Tuning the in-plane stress of ScAlInN3 (P3m1) by biaxial strain in the (0001) plane

Objective: find the biaxial strain in the (0001) plane at which the in-plane stress of ScAlInN3 (P3m1) reaches 2.300 GPa within 0.500 GPa. Each run is a WC calculation in Quantum ESPRESSO. Runs are available only at the following settings: -1, -0.5, +0.5 and +1 %.

The initial calculation at -0.5 % yields -2.500 GPa.

Because more stretching needs more tensile stress, and the value obtained so far is too low, the search moves to +0.5 %. This run gives 2.425 GPa.

The search is terminated: the tolerance is satisfied after two runs.

Interpolating between the calculated points, 2.300 GPa corresponds to a setting of about +0.475 %.